Selecting from crystals that contain fluorine by density

Among 17 crystals that contain fluorine, I searched for one whose density is 5.001 g/cm³ to within 0.200 g/cm³. Each candidate was calculated separately with r2SCAN+D3(BJ)-ATM in the unnamed code.

Below, each candidate is shown with its mean atomic mass, known in advance.

| candidate | structure | mean atomic mass (u) |
|---|---|---|
| KF | rock salt | 29 |
| SrF2 | fluorite | 42 |
| KMgF3 | cubic perovskite | 24 |
| ZnH10C10N2F4 | P2_1/c | 11 |
| Cs2SiF6 | Fm-3m | 45 |
| SbI3Cl5F3 | P1 | 61 |
| H3CF | P2_1/c | 7 |
| LiF | rock salt | 13 |
| Ba6NO3F2 | C2/m | 77 |
| H3C8NOF2 | P2_1/c | 11 |
| GaInF6 | R-3 | 37 |
| ScAuF4 | Cmmm | 53 |
| SbI3ClF7 | P1 | 56 |
| InAuF4 | Cmmm | 65 |
| Au2BrF | I4_1md | 123 |
| BaZnF4 | Cmc2_1 | 46 |
| CsMgF3 | cubic perovskite | 43 |

I guide the choice by a trend seen in earlier results for crystals that contain fluorine: those with a higher mean atomic mass mostly have a higher density.

I started with ZnH10C10N2F4 and obtained 1.944 g/cm³. Since the value falls short of the target, I took ScAuF4, whose mean atomic mass is higher at 53 u. The result was 5.427 g/cm³. From a straight line through the last two results, the target lies at a mean atomic mass of about 48 u. The run for BaZnF4, the nearest remaining candidate at 46 u, gave 5.260 g/cm³. Linear estimate: mean atomic mass of about 35 u. Nearest remaining candidate: GaInF6, 37 u. Result: 4.869 g/cm³. This crystal is the one I was looking for.